Choosing the biaxial strain in its plane that gives NbMoS4 (single layer) a wanted mean nearest-neighbour distance

We look for the biaxial strain in its plane at which NbMoS4 (single layer) has a mean nearest-neighbour distance of 2.438 Å. A deviation of up to 0.001 Å is accepted. The calculations use PBE in VASP. The available settings are limited to -2, -1, 0, +1 and +2 %.

A first calculation at 0 % yields 2.431 Å. At this point the value is too low. The relevant fact is that stretching a crystal usually moves its atoms apart. This points to +1 % as the next setting. The run gives 2.438 Å. The result falls inside the tolerance. The search is complete.